This section asks which of 11 crystals that contain nitrogen reaches a minimum direct gap of 2.6 eV, to within 0.1 eV. Candidates are calculated one by one with PBEsol in FLEUR. Before these calculations, all structures were relaxed with PBE.

The following table lists the mean atomic mass, which is known for every candidate.

| candidate | mean atomic mass (u) |
|---|---|
| ScAl2In3N6 (P31m) | 44 |
| YSc2InN4 (P2/m) | 44 |
| YScInN3 (P3m1) | 48 |
| AlN (zinc blende) | 20 |
| Al2GaInN4 (P-42m) | 37 |
| Sc3AlN4 (Pm) | 27 |
| AlGaInN3 (P3m1) | 42 |
| AlN (P6_3/mmc) | 20 |
| ScGa5N6 (Cm) | 40 |
| ScGaN2 (R-3m) | 36 |
| ScGa2InN4 (R3m) | 44 |

Earlier results for crystals that contain nitrogen show that those with a higher mean atomic mass mostly have a smaller minimum direct gap. This guides the choice of candidates.

The first calculation is for AlGaInN3. It yields a minimum direct gap of 1.7 eV. Being below the target, this calls for a candidate with a lower mean atomic mass. ScGaN2, at 36 u, gives 2.6 eV. This value is within the tolerance. The search thus ends after two runs with this crystal.